# Determination of the shear strain between [001] and [110] at which ZnTe (zinc blende) attains a prescribed minimum direct gap

Calculations with PBEsol, performed with Elk 10.4.9, are used to establish at which shear strain between [001] and [110] the minimum direct gap of ZnTe (zinc blende) comes to 1.026 eV within 0.008 eV. The geometries had been obtained in advance by relaxation with r2SCAN. The settings open to calculation are restricted to 0, +1.5, +3 and +4.5 %.

A value of 0.977 eV results from the first run, at +4.5 %. A value that is too low was obtained in the first run, which used the end point of the range of settings. The remaining settings all lie on one side of it, and +1.5 % is taken next. It gives 1.079 eV. A straight line drawn through the last two points meets the target at about +3.1 %. The next run is carried out at the nearest available setting, +3 %, with the result 1.029 eV. This value lies within the tolerance of the target, so the search is concluded after three runs.

The runs described above are listed in the table below in the order in which they were carried out.

<table>
<tr><th>strain (%)</th><th>minimum direct gap (eV)</th></tr>
<tr><td>4.5</td><td>0.977</td></tr>
<tr><td>1.5</td><td>1.079</td></tr>
<tr><td>3</td><td>1.029</td></tr>
</table>